Selection of a candidate from crystals of space group Pmmm that contain chlorine on the basis of effective electron mass

This section describes a search among 9 crystals of space group Pmmm that contain chlorine for an effective electron mass of 0.38 mₑ (tolerance 0.03 mₑ). Candidates were calculated sequentially with PBEsol in GPAW. For reference, the values of minimum direct gap obtained in earlier calculations are summarised below for all candidates.

```
candidate      minimum direct gap (eV)
Cs2Pb2Br3Cl3                       1.4
CsSnI2Cl                           1.6
Cs2SnPbBr3Cl3                      0.8
KPbIBrCl                           1.1
RbPbIBrCl                          1.2
CsBaI2Cl                           3.5
CsGeI2Cl                           1.9
CsPbI2Cl                           2.2
Ca6As2Br3Cl3                       1.5
```

Earlier results for crystals of space group Pmmm that contain chlorine show that those with a larger minimum direct gap mostly have a larger effective electron mass, and this trend was used to guide the choice of candidates.

For CsSnI2Cl, taken first, the result is 0.78 mₑ. The value lies above the target. The next candidate, Cs2SnPbBr3Cl3, has a smaller minimum direct gap of 0.8 eV and yields 0.14 mₑ. The last two results, connected by a straight line, point to a minimum direct gap of around 1.1 eV. Of those remaining, KPbIBrCl lies nearest at 1.1 eV and yields 0.15 mₑ. This is too low, so a crystal with a larger minimum direct gap was chosen next: Ca6As2Br3Cl3, with a minimum direct gap of 1.5 eV. It gives 0.38 mₑ. This is the crystal sought, identified after four runs.